Worked example: choosing from crystals that contain caesium by minimum direct gap

Which of 10 crystals that contain caesium has a minimum direct gap of 4.01 eV, to within 0.30 eV? The minimum direct gap is calculated with mBJ in VASP, one candidate at a time. The crystal structures had been relaxed beforehand with PBEsol. Each candidate's mean atomic mass is available in advance, and the values are set out below.

| candidate | mean atomic mass (u) |
|---|---|
| CsRbF2 (P4/mmm) | 64.09 |
| CsAgP2S6 (Imm2) | 49.51 |
| CsAu (CsCl type) | 164.94 |
| CsNaNiF6 (F-43m) | 36.51 |
| CsTlP2S6 (Imm2) | 59.16 |
| CsLiNb2O6 (R32) | 42.17 |
| CsCdN3O6 (R3) | 34.85 |
| CsBe2BO3F2 (R32) | 27.53 |
| CsAgO (I4/mmm) | 85.59 |
| CsAuTe (Pmma) | 152.49 |

We are guided by earlier results for crystals that contain caesium: within this group, a higher mean atomic mass mostly goes with a smaller minimum direct gap.

Starting with CsAuTe, the calculation gives 1.93 eV.

The target has not been reached, and so the next choice is CsAgO, with a lower mean atomic mass (85.59 u). This gives 2.59 eV.

To bring the value up, we move to CsTlP2S6, whose mean atomic mass of 59.16 u is lower. Its result is 2.59 eV.

That is too low, so we turn to a crystal with a lower mean atomic mass: CsCdN3O6, whose mean atomic mass is 34.85 u. It gives 4.08 eV.

This is the crystal that meets the target of 4.01 eV, and we stop after four runs.